### Screening crystals of space group Fm-3m that contain molybdenum by maximum atomic spin moment

Target: a maximum atomic spin moment of 0.689 μB, within 0.080 μB. Candidates: 10 crystals of space group Fm-3m that contain molybdenum. I calculate them one by one with PBE, in GPAW 26.7.0.

From previous calculations, the candidates have the following mean nearest-neighbour distances:

<table>
<tr><th>candidate</th><th>mean nearest-neighbour distance (Å)</th></tr>
<tr><td>Ti3Mo</td><td>2.782</td></tr>
<tr><td>Fe3Mo</td><td>2.534</td></tr>
<tr><td>Ba2MnMoO6</td><td>2.163</td></tr>
<tr><td>Rb2MoCl6</td><td>2.666</td></tr>
<tr><td>Ba2FeMoO6</td><td>2.160</td></tr>
<tr><td>VMoCl2F6</td><td>2.169</td></tr>
<tr><td>Ba2NiMoO6</td><td>2.145</td></tr>
<tr><td>Cs2MoCl6</td><td>2.697</td></tr>
<tr><td>FeMo3</td><td>2.678</td></tr>
<tr><td>Ba2CoMoO6</td><td>2.150</td></tr>
</table>

Earlier results for crystals of space group Fm-3m that contain molybdenum show that those with a larger mean nearest-neighbour distance mostly have a smaller maximum atomic spin moment. I use this to choose candidates. Starting with Ba2MnMoO6: 4.069 μB. Too high. Moving to a larger mean nearest-neighbour distance, the next choice is Ti3Mo (2.782 Å), which yields 0.693 μB. This crystal meets the target. Done after two runs.